The goal is a crystal with a maximum zone-centre phonon frequency without LO shift of 599.24 cm⁻¹. A deviation of up to 8.00 cm⁻¹ is accepted. There are 13 crystals that contain nitrogen to choose from. We calculate them one by one with PBEsol in the unnamed plane-wave code. Earlier calculations give the mean nearest-neighbour distance of each candidate. The table lists these values.

```
candidate  structure  mean nearest-neighbour distance (Å)
AlGa2SbN2       Imm2                                 2.06
Ta2MoN3        P-6m2                                 2.20
TiSiN2        P4/nmm                                 1.89
ZrIn3N4        Pm-3m                                 2.33
Mg2AsN3       Cmc2_1                                 1.88
ZrAlCN        P4/mmm                                 2.21
Hf3NbN4         Pmmm                                 2.22
HfMoCN          P3m1                                 2.20
YGa4N5          C2/m                                 2.06
Sc6AsN5         P31m                                 2.12
ZrTiMo2N4       P3m1                                 2.14
Th2SN2        I4/mmm                                 2.51
Ti3N          P6_322                                 2.05
```

The choice follows a trend seen in earlier results for crystals that contain nitrogen. Those with a larger mean nearest-neighbour distance mostly have a lower maximum zone-centre phonon frequency without LO shift.

The first candidate is TiSiN2. Its maximum zone-centre phonon frequency without LO shift comes out at 758.46 cm⁻¹.

This is too high. So a crystal with a larger mean nearest-neighbour distance is next: Ta2MoN3, with a mean nearest-neighbour distance of 2.20 Å. It gives 601.16 cm⁻¹.

This meets the target of 599.24 cm⁻¹, so the search ends here.